### Tuning the mean nearest-neighbour distance of SnSiO4 (Cmmm) by biaxial strain in the (100) plane

For SnSiO4 (Cmmm), we need the biaxial strain in the (100) plane at which its mean nearest-neighbour distance comes to 1.8151 Å within 0.0007 Å. We find it with LDA runs in the unnamed plane-wave code. We can run at -1.6, -0.8, 0, +0.8 and +1.6 % only.

First, at 0 %: 1.8223 Å. The value so far is too high. Since stretching a crystal usually moves its atoms apart, the next run uses -0.8 %, which gives 1.8188 Å. Next, a linear estimate: about -1.65 %. The nearest available setting is -1.6 %, and it gives 1.8154 Å. That is close enough to the target of 1.8151 Å, and the search stops here.